Finding the strain along [0001] under uniaxial stress that gives GaCuPCl (R3m) a chosen volume per atom

Aim: find the strain along [0001] under uniaxial stress at which GaCuPCl (R3m) has a volume per atom of 20.23 Å³, within 0.03 Å³. Method: PET-MAD-S 1.6, run in UPET. The available settings are 0, +1.5, +3 and +4.5 %, and no others.

A first run is made at +3 %. It gives 20.62 Å³. So far the result is too high. It is known that stretching a crystal usually gives it more volume. The search therefore moves to 0 %, which gives 20.24 Å³. 0 % is the answer, with 20.24 Å³. In total the search used two runs.